### Tuning the lattice parameter a of Si (P6_3/mmc) by share of Si replaced by Ge

Which share of Si replaced by Ge gives Si (P6_3/mmc) a lattice parameter a of 4.00 Å, within 0.01 Å? Runs with Tersoff in LAMMPS are used to find it. Runs are available only at 0, 25, 50, 75 and 100 %.

At 50 %, the first run gives 3.92 Å. The value falls short of the target. With only one run the direction is unclear. At 0 %, the second run gives 3.84 Å. The last two runs, joined by a straight line, point to about 100 %. The next run is at 100 %, the nearest setting. It gives 4.00 Å. This is within the tolerance of the target, so the search stops.